**A search among crystals that contain arsenic for a given minimum direct gap**

We want to find, among 10 crystals that contain arsenic, one whose minimum direct gap is 3.133 eV to within 0.200 eV. Each candidate is calculated in turn with HSE06@PBE in GPAW. These calculations start from structures that had already been relaxed with PBEsol. Below, each candidate is shown with its mean atomic mass, known beforehand.

| candidate | structure | mean atomic mass (u) |
|---|---|---|
| MgCdAs2O7 | C2 | 36.23 |
| Al5Ga2InSb2As6 | Pm | 67.64 |
| In6AsPO8 | P23 | 57.68 |
| Ba2AsCl | R-3m | 96.26 |
| HgAs2O6 | P-31m | 49.60 |
| SbAsO4 | I4_1/a | 43.45 |
| AlGa4As5 | Imm2 | 68.05 |
| AlAsO4 | I-4 | 27.65 |
| Ca3In2As4 | Pnnm | 72.17 |
| LiAsO3 | R-3 | 25.97 |

Since earlier results for crystals that contain arsenic show that those with a higher mean atomic mass mostly have a smaller minimum direct gap, we let the mean atomic mass guide which candidate comes next. The first candidate is In6AsPO8, and its minimum direct gap comes out as 0.616 eV. Below target. The next choice is AlAsO4, with a lower mean atomic mass of 27.65 u. Its result is 6.382 eV. The linear estimate from the last two results is a mean atomic mass of about 44.57 u, so we take SbAsO4, whose mean atomic mass of 43.45 u is nearest among those left. It gives 3.471 eV. A straight line through the last two results puts the target at a mean atomic mass of about 45.28 u. Of the remaining candidates, HgAs2O6 comes nearest with 49.60 u, and it gives 3.265 eV. That matches the target of 3.133 eV closely enough, and this crystal is the one the search was after.